Target: density of ZnTe (wurtzite) equal to 6.12 g/cm³, within 0.02 g/cm³. The pressure needed is found from bond-order calculations in LAMMPS 22 Jul 2025. Only the settings 0, 1.5, 3 and 6 GPa are available for calculation.

A first run at 0 GPa gives 5.85 g/cm³.

Because pressure raises the density, and the value obtained so far is too low, the search was moved to 3 GPa. This run gave 6.11 g/cm³. This meets the target of 6.12 g/cm³ within the tolerance. No further runs were made.